Search for a target minimum direct gap among crystals that contain indium

Using PBE0 in VASP 6.6.1, I went through 13 crystals that contain indium one at a time to find one with a minimum direct gap of 2.57 eV, allowing 0.10 eV. All structures had been relaxed with PBEsol first, and the calculations here were done on those.

Here is the mean atomic mass for each candidate, which was known beforehand.

```
candidate     structure  mean atomic mass (u)
Al3Ga2In2Sb7      I-4m2                    93
CuInS2             P3m1                    61
AlInBN3            P3m1                    32
Ga2InN3            C222                    49
Y2AlInN4           P2/m                    47
InF3          ReO3 type                    43
GaInSb2            P3m1                   107
ScAl2InN4          P4mm                    34
GaInBi2O6         P-6m2                    70
ScInN2             P3m1                    47
In2CS              P3m1                    68
ScZnInO4            R3m                    41
Al2InN3            P3m1                    35
```

Earlier results for crystals that contain indium showed that those with a higher mean atomic mass mostly had a smaller minimum direct gap, so I used that to guide the choice.

The first candidate was ScZnInO4, and its minimum direct gap came out as 4.23 eV.

The result was above the target, so the next candidate needed a higher mean atomic mass. I chose CuInS2 (61 u), which gave 2.32 eV.

Joining the last two results with a straight line gave about 58 u for the mean atomic mass needed. I picked Ga2InN3 (49 u), the nearest one left, and got 2.58 eV.

Since that was close enough to 2.57 eV, this crystal was the one sought.